To identify which of 13 crystals of space group C2 had an effective hole mass of 1.2 mₑ within 0.1 mₑ, the candidates were calculated individually with PBE in VASP.

For each candidate, the band gap obtained in earlier calculations is listed in the table that follows.

```
candidate         band gap (eV)
Al5Sb2P3                    1.2
MgTi2Hg3Se8                 0.6
Y2Sc4Al3GaIn2N12            1.6
SrCaZr2Nb4O16               3.2
Ba2Zn3PbO6                  2.5
Al3In2As5                   0.8
Al5Sb2As3                   1.3
Sc3AlGa2B2N8                2.4
Na2AlInSi4O12               4.2
LaTa2AlS8                   0.9
ScB3O6                      4.2
Ag6TeSI2                    0.4
Si3GeO8                     4.7
```

In earlier results for crystals of space group C2, crystals whose band gap was larger mostly also had a larger effective hole mass. Candidates were chosen with this in mind.

Y2Sc4Al3GaIn2N12 was calculated first, and its effective hole mass was found to be 0.5 mₑ. The value lay below the target, so the search moved to a larger band gap. For Ba2Zn3PbO6, with 2.5 eV, the calculation gave 2.0 mₑ. By a linear estimate from the two latest results, the target corresponds to a band gap of about 2.0 eV. The closest remaining candidate, Sc3AlGa2B2N8 at 2.4 eV, yielded 1.2 mₑ. This crystal matched the target of 1.2 mₑ, and the search ended after three runs.